Which of 13 crystals of four elements has a formation energy of −0.983 eV/atom, within 0.080 eV/atom? We calculate the formation energy one candidate at a time with PBEsol in Quantum ESPRESSO.

For every candidate, the mean atomic mass is known in advance. The table lists it.

```
candidate          mean atomic mass (u)
InNi3AuBi (P3m1)                    116
Cd3HgTe2Se2 (Pm)                    119
NaNb2CuO6 (R3)                       37
MgHg2PbTe4 (R3m)                    143
ZrHfCr2N4 (Pmm2)                     54
Ni2PtSi2Ge (Pm)                      74
ScGaIn2Sb4 (P3m1)                   104
CdCuSn2O6 (R3)                       51
ZrHfNb2O8 (Pmm2)                     49
In4Br2N3Cl (Cm)                      70
Pd3PtSi3Ge (Pm)                      84
AlIn3SbN3 (Pm)                       67
AlGa3In4N8 (P3m1)                    50
```

For crystals of four elements, earlier results show that the formation energy mostly rises with the mean atomic mass, with a higher mean atomic mass giving a higher formation energy. This steers the search.

1. The first candidate is In4Br2N3Cl, and its formation energy comes out at −0.137 eV/atom.
2. The result is too high, so we move to a crystal with a lower mean atomic mass: NaNb2CuO6, with 37 u. It gives −2.238 eV/atom.
3. The linear estimate through the last two points is a mean atomic mass of 57 u. The nearest candidate still open is ZrHfCr2N4, with 54 u. The result is −0.990 eV/atom.

With this result the crystal matches −0.983 eV/atom, and the search stops after three runs.